## MgAlNi6C2 (P4/mmm): adjusting pressure to reach a set lattice parameter a

The lattice parameter a of MgAlNi6C2 (P4/mmm) should come to 3.77 Å, within 0.01 Å. The pressure that achieves this is sought with PBE in VASP 6.6.1. The available settings are 0, 5, 10 and 15 GPa, and nothing in between can be run.

At 0 GPa, the first result is 3.79 Å.

Current value: too high. It is known that pressure usually shortens the lattice parameters. Accordingly, 10 GPa comes next and gives 3.73 Å.

By a linear estimate, the target lies near 3.3 GPa. The next run uses the nearest setting, 5 GPa, and returns 3.76 Å.

This lies within the tolerance. Done in three runs.